Calculations with PBEsol in VASP 6.6.1 are used to find a share of K replaced by Pb for K (fcc). At that setting, the volume per atom should equal 44.84 Å³ within 0.70 Å³. Runs are possible at 25, 50, 75 and 100 %, and at no other setting.

A first calculation at 75 % yields 30.68 Å³. The result lies too low. A single run cannot tell us the direction. A second run at 50 % gives 33.74 Å³.

This moved toward the target but stopped short. A run further along, at 25 %, gives 44.53 Å³. This lies within the tolerance of the target, so the search ends.